There are 10 crystals that contain germanium to choose from. We look for one with a band gap of 0.76 eV, within 0.10 eV, calculating one candidate at a time with HSE06@PBE in GPAW. The structures used here come from an earlier relaxation with PBEsol.

The mean atomic mass of every candidate is already known. The table lists it.

| candidate | mean atomic mass (u) |
|---|---|
| Ge5Te3S2 (Cm) | 81.01 |
| Mg2GeSnO6 (Cm) | 33.59 |
| ZnGeP2 (I-42d) | 49.99 |
| Zn4SiGeO8 (I-4) | 35.02 |
| Si7Ge (Amm2) | 33.65 |
| HfSi3Ge2N8 (C2) | 37.15 |
| ZrGe3O8 (C222) | 36.43 |
| Si2GeSn (P2_1/m) | 61.88 |
| ZnGeAsP (I2_12_12_1) | 60.98 |
| SiGe3N4O2 (P1) | 33.40 |

Among crystals that contain germanium, a higher mean atomic mass has in earlier results mostly gone together with a smaller band gap. The search draws on this tendency.

We begin with SiGe3N4O2, which gives 4.81 eV.

The result exceeds the target. We therefore turn to Ge5Te3S2, whose mean atomic mass of 81.01 u is higher. Its value is 0.72 eV.

This lies within the tolerance. This crystal is the one that was sought.